Log: band gap of WMo3Te2Se6 (P3m1) as a function of strain along [1-100] under uniaxial stress

I am searching for the strain along [1-100] under uniaxial stress that brings the band gap of WMo3Te2Se6 (P3m1) to 0.609 eV, within 0.005 eV. Each run is a rev-vdW-DF2 calculation in VASP. The settings open to me are -2, -1, 0, +1 and +2 %, and nothing else.

At 0 % the result is 0.679 eV. Above target. One run is not enough to choose a direction, so next is −1 %, giving 0.687 eV. Wrong direction. Next is +2 %, on the other side, which gives 0.606 eV. This is within tolerance, so the search ends after three runs.